### Tuning the in-plane stress of SrCaGa2H2F8 (I4/mmm) by biaxial strain in the (100) plane

The question is which biaxial strain in the (100) plane gives SrCaGa2H2F8 (I4/mmm) an in-plane stress of −3.329 GPa, within 0.300 GPa. It was answered by calculations with PET-OMat-S in UPET 0.3.1. Calculations are available only at the following settings: -2, -1, +1 and +2 %.

Starting from +1 %, the first result is 1.355 GPa. The value so far is too high. Since more stretching needs more tensile stress, the next setting to try is −2 %, which gives −3.406 GPa. That meets the target within the tolerance, which ends the search after two runs.